Matching a required density among crystals that contain ruthenium

Calculations with PET-MAD-S 1.6 in UPET 0.3.1, made for one candidate at a time, are to find which of 11 crystals that contain ruthenium has a density of 4.4 g/cm³, within 0.2 g/cm³.

The mean atomic mass of each candidate is already known and is listed below.

| candidate | structure | mean atomic mass (u) |
|---|---|---|
| RuP | Pnma | 66 |
| LaRu3B2 | P6/mmm | 77 |
| TiRu5W4 | P4/mmm | 129 |
| Zr2NbRuN4 | Cmmm | 54 |
| ZrHfRu2N4 | P2/m | 66 |
| RuMoN2 | Pnnm | 56 |
| Ru11W | R32 | 108 |
| Ti2Al2RhIrRu2 | I4mm | 81 |
| Al6Cu2Ru | I4/mmm | 43 |
| ScAl2Ru3 | P-3m1 | 67 |
| AgRu2W | Heusler | 123 |

Previous results for crystals that contain ruthenium show mean atomic mass and density rising mostly together, those with a higher mean atomic mass having a higher density. This guides the selection. First, ScAl2Ru3 is calculated. Its density comes out as 7.8 g/cm³. Since the value is too high, Al6Cu2Ru is chosen next for its lower mean atomic mass of 43 u. It yields 4.4 g/cm³. This crystal meets the target, and the search ends after two runs.